## Finding the shear strain between [0001] and [11-20] that gives Si3N4 (P31c) the wanted band gap

I looked for the shear strain between [0001] and [11-20] that brings the band gap of Si3N4 (P31c) to 7.11 eV, within 0.01 eV, using DD-r2SCANH in VASP. For the geometries, I used structures that had already been relaxed with HSE06, a different method. Keep in mind that runs are only possible at 0, +1.8, +3.6 and +5.4 %, so the answer has to be one of those settings.

Starting at 0 %, the result is 7.19 eV. Since the first run used an extreme setting and its value was too high, the search can only move one way from there. The next run, with +1.8 %, gave 7.16 eV. A straight-line fit to the last two runs points to about +4.8 %. The nearest setting is +5.4 %, with a result of 7.02 eV. A straight line through the last two runs hits the target at about +3.1 %. The nearest setting available is +3.6 %, which gives 7.10 eV. That sits within the tolerance of the target, so no further runs are needed. Total: four runs.